Calculations with PBEsol in VASP 6.6.1 are used to search 12 crystals that contain selenium for an effective electron mass of 0.198 mₑ, within 0.020 mₑ. One candidate is calculated at a time. The table below lists the minimum direct gap of each candidate, as known from earlier calculations.

| candidate | structure | minimum direct gap (eV) |
|---|---|---|
| ZnIn2Te2Se2 | C2 | 0.59 |
| AlGaAg2Se4 | I-4 | 0.65 |
| Pb7Bi4Se13 | C2/m | 0.40 |
| ZnAl2Se4 | I-4 | 2.19 |
| Na2Ga2Te3Se | Fmm2 | 0.53 |
| Pb3TeSe2 | P-6m2 | 0.72 |
| Au2SeC2SN2 | Pm | 2.25 |
| CdAg2SiSe2S2 | C2 | 0.71 |
| Mg6Te2SeS3 | Pmm2 | 1.99 |
| CdPb3Te2Se2 | R3m | 0.55 |
| Zn4Cd3Se3S4 | R3m | 0.68 |
| Si2Se3S | C2 | 2.42 |

Earlier results for crystals that contain selenium show that those with a larger minimum direct gap mostly have a larger effective electron mass. This guides the choice of the next candidate.

1. The search begins with Pb7Bi4Se13. Its effective electron mass is calculated as 0.137 mₑ.
2. To raise the result, the next crystal has a larger minimum direct gap: CdPb3Te2Se2, at 0.55 eV. Its calculation gives 0.174 mₑ.
3. Using a linear estimate from the last two results, the target corresponds to a minimum direct gap of about 0.65 eV. AlGaAg2Se4 is closest with 0.65 eV, and its calculation yields 0.085 mₑ.
4. Contrary to the rule of thumb, the result for AlGaAg2Se4 is further from the target than before. This shows that the minimum direct gap is not all that matters, and the search goes on. To raise the result, the next crystal has a larger minimum direct gap: Pb3TeSe2, at 0.72 eV. Its calculation gives 0.211 mₑ.

This crystal matches the target of 0.198 mₑ within the tolerance. The search ends after four runs.